Among 13 crystals that contain magnesium, we search for a maximum zone-centre phonon frequency without LO shift of 570.9 cm⁻¹, with a tolerance of 20.0 cm⁻¹. The maximum zone-centre phonon frequency without LO shift is calculated for one candidate after another, with MACE-MPA-0 in MACE.

We already have the volume per atom for each candidate from earlier calculations. Here they are.

\begin{tabular}{lr}
\hline
candidate & volume per atom (Å³) \\
\hline
MgCdCoO3 (P3m1) & 13.7 \\
Mg6CdTe5Se2 (R3m) & 32.5 \\
MgZrTa2O8 (P2) & 12.0 \\
Ba2Li2Mg2O5 (P-3m1) & 13.4 \\
Li7Mg (P-6m2) & 20.1 \\
Mg7Ta (Fm-3m) & 21.0 \\
Mg4HgO5 (R-3m) & 10.6 \\
MgSc2In2CdO8 (Pm) & 13.8 \\
Mg4Bi2O (I4/mmm) & 20.3 \\
MgZn5Se6 (R3) & 24.3 \\
Mg3ZnSe4 (C2/m) & 20.5 \\
MgGa6Pd (P4/mmm) & 19.0 \\
MgZn5Se6 (P3m1) & 24.3 \\
\hline
\end{tabular}

I used a trend from earlier results for crystals that contain magnesium. In these, a larger volume per atom mostly comes with a lower maximum zone-centre phonon frequency without LO shift.

First we calculate MgGa6Pd. It gives 233.1 cm⁻¹. The result is below the target. The next candidate should have a smaller volume per atom. We choose Mg4HgO5, at 10.6 Å³. It gives 580.8 cm⁻¹. This is within the tolerance of the target. So this is the crystal we were looking for.